### Target volume per atom within crystals of space group P-4m2

The question is which of 9 crystals of space group P-4m2 has a volume per atom of 10.718 Å³, within 0.600 Å³. The volume per atom is calculated for one candidate at a time with r2SCAN in VASP 6.6.1.

Already known for all candidates is the mean atomic mass. It appears in the table.

```
candidate   mean atomic mass (u)
In3AgP2Se2                    84
Mn3PtAs                       87
HfSnS4                        71
HfNbO4                        56
AlIn3P4                       62
Hf3NbO8                       63
InBSb2                        92
La2InAgSb4                   123
LiAgPbN2                      70
```

This search draws on earlier results for crystals of space group P-4m2. In those, the volume per atom was mostly larger when the mean atomic mass was higher. The next candidate is chosen accordingly.

1. First, LiAgPbN2 is calculated. It gives 15.177 Å³.
2. This is above the target. The next candidate should have a lower mean atomic mass. The choice is HfNbO4 (56 u), which gives 10.884 Å³.

This crystal is the one that was looked for.